### Selection of a crystal by electron affinity from films with (110) faces

Among 10 films with (110) faces, one with an electron affinity of 2.861 eV, within 0.100 eV, was sought. Candidates were calculated one after another with r2SCAN in VASP. The crystal structures had been relaxed with PBEsol before these calculations.

For reference, the candidates' band gaps from earlier calculations were as follows.

```
candidate         crystal structure                    film  band gap (eV)
Cd2As2O7(110)                     –  11 Å, O at the surface            2.6
Lu2Si2O7(110)                  C2/m                  10.6 Å            4.7
LiGaS2(110)                  Pna2_1                  10.1 Å            2.3
MgSiAs2(110)                  I-42d                   8.4 Å            1.1
Al2GaN3(110)                      –  9 Å, Ga at the surface            0.6
Li3Al3H2F10(110)                  –   9 Å, H at the surface            6.3
InAlN2(110)                   I-42d                  10.0 Å            1.4
SiC(110)                zinc blende         9.3 Å, H-capped            2.4
BP(110)                 zinc blende                  14.4 Å            0.6
SrO(110)                  rock salt                   9.1 Å            2.1
```

Earlier data on films with (110) faces linked a larger band gap with a smaller electron affinity in most cases. This relation, limited to films with (110) faces, directed the search.

First, Lu2Si2O7(110) was calculated. Its electron affinity came out as 2.225 eV. Too low. A smaller band gap was sought, and SiC(110), at 2.4 eV, gave 2.905 eV. It matched 2.861 eV within the tolerance, which identified it as the crystal looked for. The search took two runs.